We look for a crystal with a maximum zone-centre phonon frequency without LO shift of 410.75 cm⁻¹, give or take 20.00 cm⁻¹, among 13 crystals of space group I-4m2. The maximum zone-centre phonon frequency without LO shift is computed for one candidate after another, with PET-MAD-S 1.6 in UPET.

The table below lists the volume per atom for each candidate, taken from earlier calculations.

```
candidate    volume per atom (Å³)
Al5Sb3As2                  26.765
RbCd2AsS                   31.760
Ga2InBi2As                 30.776
In2SnTe2S2                 27.872
MgGaIn                     24.066
W4BO                       12.516
Hf2TiTaN4                  10.894
Mg2Zn3SeS4                 21.403
MgCd4Te3Se2                31.961
NbVC                       12.816
Al5In2As7                  24.386
SiGe2                      21.883
YAlIn2N4                   12.191
```

Earlier results for crystals of space group I-4m2 show that those with a larger volume per atom mostly have a lower maximum zone-centre phonon frequency without LO shift, which helps choose where to look next.

1. Our first calculation is for NbVC and gives 785.41 cm⁻¹.
2. Being too high, this points towards a larger volume per atom. The candidate Al5Sb3As2, with a volume per atom of 26.765 Å³, gives 358.06 cm⁻¹.
3. A linear estimate based on the last two results gives a volume per atom of roughly 25.045 Å³. Among those left, Al5In2As7 is closest at 24.386 Å³. Its result is 384.35 cm⁻¹.
4. Following a straight line through the two latest results, we aim for a volume per atom of about 21.997 Å³. That points to SiGe2 (21.883 Å³), which gives 398.43 cm⁻¹.

That matches the target of 410.75 cm⁻¹, and the search ends after four runs.